The question here is at which pressure the transverse speed of sound of Al (fcc) reaches 4.012 km/s, within 0.040 km/s, and calculations with PBEsol in VASP are used to answer it. The search is confined to the settings 0, 3, 6 and 12 GPa, since these are the only ones at which a run can be made.

The search opens with a run at 0 GPa, which gives 3.544 km/s. The search began at an end of the available settings, where the result proved too low. With every remaining option on the opposite side, the natural next step was 6 GPa, and it produced 3.988 km/s. The result falls within the tolerance of the target, and the search is complete after two runs.